TiMoN2 (P-3m1): reaching a target minimum optical phonon frequency by varying the pressure

Target: a minimum optical phonon frequency of 183.90 cm⁻¹ for TiMoN2 (P-3m1), within 1.00 cm⁻¹. The pressure is varied. Runs use MACE-MPA-0 in MACE 0.3.16. Runs are available only at 0, 5, 10 and 15 GPa.

The first run is at 15 GPa. It gives 190.13 cm⁻¹.

The first run used the setting at the end of the range, and its value was too high. Only settings on one side remain. The next run uses 10 GPa and gives 184.29 cm⁻¹.

This is within the tolerance. The search ends.